## Cs2BaZrS4 (P-3m1): which pressure gave the lattice parameter c we were after

We used GPAW with PBE to work out which pressure gave Cs2BaZrS4 (P-3m1) a lattice parameter c of 16.75 Å, allowing 0.02 Å either way. Only the settings 0, 0.5, 1 and 2 GPa are admissible for the calculations.

We opened with a run at 0 GPa. It returned 17.06 Å. At this point the value was too high. We knew that pressure usually shortens the lattice parameters, so we moved to 0.5 GPa, which gave 16.96 Å. A straight line through the last two runs reached the target at about 1.55 GPa. The nearest setting available was 2 GPa, and it gave 16.75 Å. That landed within the tolerance, which ended the search.